Let's find the biaxial strain in the (010) plane at which the volume per atom of NbV (Cmmm) hits 16.043 Å³, within 0.030 Å³. We use VASP with PBE for each run. The settings we can run are -2.4, -1.2, 0, +1.2 and +2.4 %, and those are the only ones available to us.

At +2.4 %, our first calculation comes out at 16.160 Å³. The value so far is too high. We know that stretching a crystal usually gives it more volume, so the next setting should be on the side this points to. That is 0 %, and it gives 15.896 Å³. Putting a straight line through the last two results puts the target at roughly +1.3 %. The closest setting is +1.2 %, and there we get 16.046 Å³. That is within the tolerance of the target, so the search ends here.